Using GPAW 26.7.0 with r2SCAN, runs at several values of the biaxial strain in the (111) plane are made until the minimum direct gap of InP (zinc blende) is within 0.02 eV of 1.07 eV. Runs are available only at the following settings: -1, 0, +1 and +2 %.

The search starts at 0 %, which gives 1.03 eV. The value is below the target, and a single run cannot tell the direction. A second run at +1 % gives 0.88 eV. The last step went the wrong way, so the next run is at −1 %, on the other side. It gives 1.07 eV. That is within the tolerance of the target, so the search ends after three runs in total.

The table below lists all of these runs in the order in which they were made.

| strain (%) | minimum direct gap (eV) |
|---|---|
| 0 | 1.03 |
| 1 | 0.88 |
| −1 | 1.07 |